Which of 13 crystals that contain zinc has a transverse speed of sound of 3.902 km/s, within 0.100 km/s? I calculated the transverse speed of sound with LDA in SIESTA, one candidate at a time.

I started from earlier calculations, which provide the mean nearest-neighbour distance of every candidate, as listed below.

| candidate | mean nearest-neighbour distance (Å) |
|---|---|
| ZnCd2F6 (P-3m1) | 2.1856 |
| MgZnSe2 (P-6m2) | 2.5140 |
| MgZnPI (P3m1) | 2.4145 |
| Mg2ZnCdO4 (R-3m) | 2.1281 |
| Zn6TeS5 (P31m) | 2.3332 |
| MgZnAsI (P3m1) | 2.4863 |
| Mg3ZnO4 (Cmmm) | 2.0861 |
| Mg2ZnCdO4 (P4/mmm) | 2.1744 |
| ZnNiPt2 (C2/m) | 2.6020 |
| YZn (R-3m) | 2.9509 |
| KZnF3 (cubic perovskite) | 2.1559 |
| ZnSnAs2 (I-42d) | 2.4745 |
| ZnCd2Hg2Se5 (Imm2) | 2.5706 |

Earlier results offer a useful hint for crystals that contain zinc. Those with a larger mean nearest-neighbour distance mostly have a lower transverse speed of sound, so I chose with that in mind.

I started with MgZnPI, which gives 1.448 km/s.

The result is below the target, so I picked Mg3ZnO4, whose mean nearest-neighbour distance is smaller at 2.0861 Å. It gives 5.142 km/s.

A linear estimate points to a mean nearest-neighbour distance of roughly 2.1963 Å. Among the remaining crystals, ZnCd2F6 is closest at 2.1856 Å, and its result is 2.128 km/s.

The linear estimate from the last two results is a mean nearest-neighbour distance of about 2.1270 Å. Mg2ZnCdO4 (R-3m), with 2.1281 Å, is nearest among those left and gives 3.978 km/s.

That meets the target of 3.902 km/s, so this crystal is the one.